For Mg (hcp), the share of Mg replaced by Ag is sought at which its lattice parameter c comes to 5.0885 Å, within 0.0040 Å, by means of PET-OMat-S calculations performed with UPET 0.3.1. Calculations are available only at 0, 2.78, 4.17 and 6.25 %, so the answer can be given only in terms of these settings.

The search begins at 0 %, where the calculation yields 5.1629 Å. The opening run used a setting at the limit of the range, and its value turned out to be too high. This left only one side of the range open, so the search moved on to 2.78 %, where the value was 5.1283 Å. A linear estimate based on the last two runs puts the target near 6.0 %. Since the closest setting available is 6.25 %, the run is made there, with a result of 5.0858 Å. The result is thus within the tolerance, which concludes the search after three runs.

The table below summarises these runs, each listed in its place in the sequence of the work.

| share replaced (%) | c (Å) |
|---|---|
| 0 | 5.1629 |
| 2.78 | 5.1283 |
| 6.25 | 5.0858 |